# Finding the pressure at which BaF2 (fluorite) reaches a target lattice parameter a

For BaF2 (fluorite), which pressure brings the lattice parameter a to 5.810 Å? We accept a result within 0.010 Å. Calculations are done with LDA, using ABINIT 10.8.3. The setting is limited to a fixed set. It can take 0, 4, 8 and 12 GPa, and nothing in between.

We start at 0 GPa. The result is 6.060 Å.

So far the value is too high. Physics helps here: pressure usually shortens the lattice parameters. The next run therefore uses 8 GPa and gives 5.880 Å.

From the last two runs, a linear estimate gives about 11.1 GPa. The closest setting we can use is 12 GPa. This gives 5.813 Å.

That is close enough to 5.810 Å. We stop here.